Finding a crystal with a set band gap among films that contain bismuth

Goal: find among 12 films that contain bismuth a crystal whose band gap is 3.041 eV, within 0.080 eV. Each candidate was calculated separately with PBEsol in GPAW 26.7.0. From earlier calculations we had the following values of mean nearest-neighbour distance for the candidates.

| candidate | crystal structure | film | mean nearest-neighbour distance (Å) |
|---|---|---|---|
| PbBi2(001) | – | 7 Å, Bi at the surface | 3.4275 |
| Bi2TeO2(101) | I4/mmm | 11.4 Å | 2.4014 |
| BiAs(100) | C2/m | 7.2 Å | 2.7015 |
| B3BiSbAs(11-20) | P3m1 | 3.7 Å | 2.0935 |
| MnBi(10-10) | NiAs type | 7.3 Å | 2.7409 |
| InBiS3(010) | P2_1/m | 7.7 Å | 2.5003 |
| Na3Cd2Bi5(110) | – | 12 Å, Cd at the surface | 3.3477 |
| PdBi(10-10) | NiAs type | 3.7 Å | 2.7491 |
| CsBiBrF5(11-20) | – | 8 Å, Br at the surface | 2.2201 |
| Li3Bi(0001) | P6_3/mmc | 16.9 Å | 2.7320 |
| TaBiO4(110) | I4_1/amd | 10.5 Å | 1.9218 |
| In2BiP(11-20) | R3m | 8.8 Å | 2.6310 |

Earlier results had shown that, for films that contain bismuth, the mean nearest-neighbour distance and band gap mostly move in opposite directions, a larger mean nearest-neighbour distance going with a smaller band gap. This informed the choice.

We started with Li3Bi(0001), which gave 0.588 eV.

Too low. The next candidate, B3BiSbAs(11-20), had a smaller mean nearest-neighbour distance of 2.0935 Å and came out at 0.852 eV.

Since the result was too low, we chose TaBiO4(110), with a smaller mean nearest-neighbour distance (1.9218 Å). Its result was 3.027 eV.

It was within the tolerance, so this crystal was the one sought and the search stopped.